The task was to find the biaxial strain in the (0001) plane at which the volume per atom of TaPbS2 (P6_3/mmc) reached 21.7 Å³, within 0.1 Å³. This was determined with PET-MAD-S 1.6 calculations in UPET 0.3.1. Runs were restricted to -2.4, -1.6, -0.8 and 0 %.

At 0 %, the initial run yielded 22.1 Å³. Because stretching a crystal usually gives it more volume, and because the value so far was too high, the search continued with −1.6 %. This run gave 21.4 Å³. The last two runs, joined by a straight line, indicated about −0.91 %. At −0.8 %, the closest available, the result was 21.7 Å³. This satisfied the target value, 21.7 Å³, within the tolerance. The search was stopped after three runs.

A complete log of the runs, in order of execution, follows.

| strain (%) | volume per atom (Å³) |
|---|---|
| 0 | 22.1 |
| −1.6 | 21.4 |
| −0.8 | 21.7 |